Task: find which of 11 crystals that contain aluminium has a longitudinal speed of sound of 6.163 km/s, within 0.090 km/s. Longitudinal speed of sound calculated one candidate at a time with MACE-MPA-0+D3(BJ) in MACE. Candidates with their volume per atom, as calculated before:

```
candidate,structure,volume per atom (Å³)
HfAl2PbO6,P4/mmm,10.3
Al2Ga3InAs6,C222,23.8
LuSc2AlO6,P-6m2,11.9
AlIn2Cu3O6,C2/m,12.6
ScAlIn2O6,P-6m2,12.1
ScHf2AlO7,C2,12.5
AlGaCu2O4,Pnnm,10.6
Al3As2PO12,C2,13.6
TaNbAl2O8,P2,10.2
ScAl5N6,R32,10.2
AlGa5SbAs5,P2,23.7
```

The choice of candidates relies on earlier results for crystals that contain aluminium, in which a larger volume per atom has mostly come with a lower longitudinal speed of sound. First candidate: TaNbAl2O8. Longitudinal speed of sound: 7.143 km/s. Too high, so the search moves to a larger volume per atom. AlIn2Cu3O6, with 12.6 Å³, gives 5.731 km/s. Estimate by straight line: volume per atom ≈ 11.9 Å³. Next LuSc2AlO6 (11.9 Å³): 6.909 km/s. Above target, so larger volume per atom next: ScHf2AlO7, volume per atom 12.5 Å³, gives 6.117 km/s. This is the crystal sought. Search closed.